This problem asks for the biaxial strain in the (100) plane that brings the volume per atom of CrAl2FeGe2 (P-4m2) to 15.468 Å³, within 0.040 Å³. Each run is a PET-OMat-S calculation in UPET 0.3.1. The settings for which runs can be made are limited to 0, +1, +2 and +3 %. Values between or beyond these cannot be calculated.

Starting at 0 %, the calculation gives 14.993 Å³.

The result so far is too low, and since stretching a crystal usually gives it more volume, the setting +2 % is the appropriate next step. It gives 15.383 Å³.

Since the last step went the right way but fell short, the next run is at +3 %. It yields 15.564 Å³.

The search ends without a setting that reaches 15.468 Å³ within the tolerance. Between the neighbouring settings +2 % and +3 % the target is crossed, but neither result is close enough. Of the two, +2 % comes closest with 15.383 Å³. Interpolating linearly gives about +2.5 %.

A complete list of the runs, given in the order in which they were performed, is provided in the table below.

```
strain (%)  volume per atom (Å³)
0                         14.993
2                         15.383
3                         15.564
```